We search 13 crystals of four elements for a maximum zone-centre phonon frequency without LO shift of 647.3 cm⁻¹. The tolerance is 20.0 cm⁻¹. Candidates are calculated one at a time with PET-MAD-S 1.6 in UPET.

Previous calculations already give one property for each candidate. That property is the volume per atom. The table shows it.

| candidate | structure | volume per atom (Å³) |
|---|---|---|
| Ge2SnTe2Se | P-3m1 | 26.98 |
| VWPC | R3m | 12.00 |
| TaW2CN2 | P-6m2 | 10.49 |
| ScZn2Te3H | P-6m2 | 20.82 |
| TiAlCN | R3m | 9.30 |
| MgCuNCl | I-4m2 | 13.36 |
| ZnAu2SiS4 | I-42m | 20.33 |
| Ta2V3CN4 | Cm | 9.64 |
| LiTaGaP3 | Ama2 | 16.49 |
| Al3In2AsP4 | R3m | 23.02 |
| LaAl2GaSb4 | Cm | 30.74 |
| Au2GePbSe4 | I-4 | 28.11 |
| W2SiGeO8 | C2/m | 9.74 |

Among crystals of four elements, a larger volume per atom mostly goes with a lower maximum zone-centre phonon frequency without LO shift. Earlier results show this. It guides which candidate to try next. The first candidate is Ge2SnTe2Se. Its maximum zone-centre phonon frequency without LO shift comes out as 153.7 cm⁻¹. Too low. The next choice is W2SiGeO8, whose volume per atom is smaller, at 9.74 Å³. Its result is 848.9 cm⁻¹. Linear estimate from the last two results: volume per atom about 14.74 Å³. Closest remaining candidate MgCuNCl (13.36 Å³) gives 633.3 cm⁻¹. This crystal is the one sought. The search took three runs.